Goal: find the biaxial strain in the (001) plane at which TaNb2B2 (P4/mbm) has a mean nearest-neighbour distance of 2.293 Å (±0.003 Å). All runs used PET-OMAD-S in UPET 0.3.1. Runs are only available at 0, +1.5, +3 and +4.5 %.

Starting at 0 %: 2.230 Å. Stretching a crystal usually moves its atoms apart. With the current value too low, that points to +1.5 %, and the run there gives 2.252 Å. A straight line through the last two runs reaches the target at about +4.3 %. The nearest available setting is +4.5 %, which gives 2.292 Å. That is close enough, so the search stops after three runs.